Selecting one of the single layers that contain phosphorus by ionisation energy

Which of 13 single layers that contain phosphorus has an ionisation energy of 5.25 eV, within 0.06 eV? I calculated the ionisation energy with r2SCAN in VASP, one candidate at a time. For the structures I relied on a prior relaxation with PBEsol. Values of the band gap from earlier calculations are available for all candidates. They are listed here.

| candidate | band gap (eV) |
|---|---|
| Bi2PICl2 | 1.5 |
| P2Se3 | 2.1 |
| CdSnP2S6 | 2.1 |
| AsP | 0.8 |
| SbP | 0.4 |
| Al3BP4 | 1.8 |
| CrPS4 | 1.3 |
| Sb2PICl2 | 1.2 |
| P2O3 | 4.4 |
| AlP | 2.8 |
| AlBP2 | 1.9 |
| BP | 1.1 |
| MnPS3 | 0.4 |

I relied on a trend seen in earlier results for single layers that contain phosphorus: where the band gap is larger, the ionisation energy is mostly higher as well.

My first calculation was for AlBP2. The result is 5.43 eV.

Too high, so I looked for a smaller band gap and took Bi2PICl2 (1.5 eV). The result is 5.22 eV.

So this is the crystal that the search was meant to find, reached after two runs.